Selecting a crystal from crystals of four elements by its mean nearest-neighbour distance

The question in this part is which of 14 crystals of four elements has a mean nearest-neighbour distance of 1.882 Å, within 0.030 Å, where the mean nearest-neighbour distance is calculated for one candidate at a time with r2SCAN in VASP 6.6.1.

Since the mean atomic mass is already available for every candidate, it is given in the following table.

| candidate | mean atomic mass (u) |
|---|---|
| AlGa2In3As6 (Cm) | 80.0 |
| Hf2Si3Ge3C2 (R3m) | 68.3 |
| AlGaIn6Se8 (Amm2) | 88.6 |
| SrAlSnH (P3m1) | 58.6 |
| HfTi2WSi4 (Pmm2) | 71.3 |
| InCuAgSn (Pmn2_1) | 101.2 |
| Zn2BeTeSe2 (P3m1) | 70.9 |
| Mg2ScCuS4 (Amm2) | 35.7 |
| ZnCdSn2O6 (R3) | 51.1 |
| MgHfAl2O6 (P-3m1) | 35.3 |
| KNaTeO3 (P3) | 39.6 |
| CaSnB2O6 (R-3) | 27.6 |
| HfNbAlC (P3m1) | 77.6 |
| K2TaNbO6 (Amm2) | 44.8 |

Previous results for crystals of four elements reveal a tendency for a higher mean atomic mass to accompany a larger mean nearest-neighbour distance, and the candidates were chosen with this in mind.

The first candidate is Hf2Si3Ge3C2, whose mean nearest-neighbour distance comes out as 2.171 Å.

The value is above the target, so the search moves to a candidate with a lower mean atomic mass. This is ZnCdSn2O6, whose mean atomic mass is 51.1 u, and it gives 2.065 Å.

As this is too high, a crystal with a lower mean atomic mass was needed, so KNaTeO3 (mean atomic mass of 39.6 u) came next and gave 2.092 Å.

This does not fit the rule of thumb, since the result for KNaTeO3 is further from the target, which means that more than the mean atomic mass is involved, and the search continues. Because the last result is too high, CaSnB2O6 was taken next, as its mean atomic mass of 27.6 u is lower, and the calculation gives 1.547 Å.

Drawing a straight line through the last two results, the target would be reached at a mean atomic mass of about 35.0 u, so the nearest remaining candidate, MgHfAl2O6 (35.3 u), was calculated next and gives 1.893 Å.

This is close enough to the target of 1.882 Å, so this crystal is the one that was sought, found after five runs.